**Finding the biaxial strain in the (0001) plane that gives ZrTi2 (P6/mmm) its wanted mean nearest-neighbour distance**

This search asks at which biaxial strain in the (0001) plane ZrTi2 (P6/mmm) reaches a mean nearest-neighbour distance of 2.840 Å, within 0.001 Å. LAMMPS 22 Jul 2025 with EAM supplies the values. The available runs use 0, +0.5, +1 and +1.5 %, and nothing lies in between.

A first run at 0 % returns 2.827 Å. At this point the value is too low. The next run uses +0.5 %, because stretching a crystal usually moves its atoms apart, and it gives 2.834 Å.

Drawing a straight line through the last two results, we expect the target at about +0.93 %. The closest setting we can use is +1 %, which yields 2.840 Å. This lies within the tolerance, so the search stops after three runs.